Calculations with GFN1-xTB in tblite are used to find the biaxial strain in the (0001) plane at which Si3Sn (R3m) has a volume per atom of 24.00 Å³, within 0.05 Å³. Runs are available only at the following settings: -1.5, -0.75, 0, +0.75 and +1.5 %.

The search starts at 0 %, where the result is 24.37 Å³. The current value is too high. Since stretching a crystal usually gives it more volume, the next run uses -0.75 %, which gives 24.11 Å³. The result moved toward the target but fell short, so the next run is at -1.5 %, further on. It gives 23.87 Å³. Between -1.5 % and -0.75 % the result passes the target of 24.00 Å³, but both values stay outside the tolerance and no further setting is available. The best result is 24.11 Å³, at -0.75 %. A straight line through the two results reaches the target at about -1.09 %.